For CaMg3Se4 (Cm), the pressure is sought at which the density equals 3.33 g/cm³ to within 0.06 g/cm³. The density is calculated with r2SCAN using the unnamed plane-wave code. Only the settings 0, 1, 2 and 3 GPa were available for the calculations.

The first run, at 0 GPa, gave 3.14 g/cm³.
The present result is too low, and because pressure raises the density, the appropriate side of the range is clear. The next run, at 1 GPa, returned 3.45 g/cm³.
The target of 3.33 g/cm³ is bracketed by the results for 0 GPa and 1 GPa, which are neighbours among the available settings. Both miss the tolerance, so no setting is accepted. The result for 1 GPa is the closest, at 3.45 g/cm³. By linear interpolation the target would be reached at about 0.6 GPa.